**Locating a given change in volume per atom among point defects in crystals that contain iodine**

To identify which of 14 point defects in crystals that contain iodine had a change in volume per atom of 0.41 % within 0.10 %, the candidates were calculated individually with PBE+D3(BJ) in Quantum ESPRESSO 7.5.

For each candidate, the distance to the site's neighbours obtained in earlier calculations is listed in the table that follows.

| candidate | crystal structure | defect | mean distance to neighbours (Å) |
|---|---|---|---|
| BiI | C2/m | Te-doped, cell of 24 atoms | 2.96 |
| Sb2SeSI2 | P2_1/m | 25% Pb | 3.11 |
| BiSI | Pnma | Se-doped, cell of 24 atoms | 2.81 |
| HgIBr | P-4m2 | 12.5% Te | 2.72 |
| SbSeI | Pnma | Br-doped, cell of 24 atoms | 2.97 |
| CdI2 | P3m1 | 4.17% Se | 2.72 |
| BeI2 | Ibam | 25% B | 2.39 |
| SbSI | Pnma | Bi-doped, cell of 24 atoms | 2.75 |
| Bi2TeI | R-3m | 25% Br | 2.96 |
| Cd2Hg2I5Cl3 | Pmm2 | Au-doped, cell of 24 atoms | 2.73 |
| CuI | P3m1 | 5.56% Te | 2.57 |
| SbI4 | Imma | Pb-doped, cell of 30 atoms | 3.21 |
| MgCdI2Br2 | Pmm2 | 25% Te | 2.78 |
| CdHgI4 | P-4m2 | 6.25% Te | 2.77 |

Earlier results for point defects in crystals that contain iodine showed that those with a larger distance to the site's neighbours mostly had a larger change in volume per atom, and this guided the choice of candidates.

The first calculation, for CuI with 5.56% Te, yielded −0.31 %.

The value lay below the target, so the search moved to a larger distance to the site's neighbours. For HgIBr with 12.5% Te, with 2.72 Å, the calculation gave −0.08 %.

Being too low, the result led to the choice of Se-doped BiSI, a crystal with a larger distance to the site's neighbours of 2.81 Å, which yielded 0.97 %.

A linear estimate based on the last two results gave a distance to the site's neighbours of about 2.76 Å. The candidate Bi-doped SbSI, with 2.75 Å, was closest and resulted in 0.46 %.

The crystal was therefore the one sought, and the search concluded.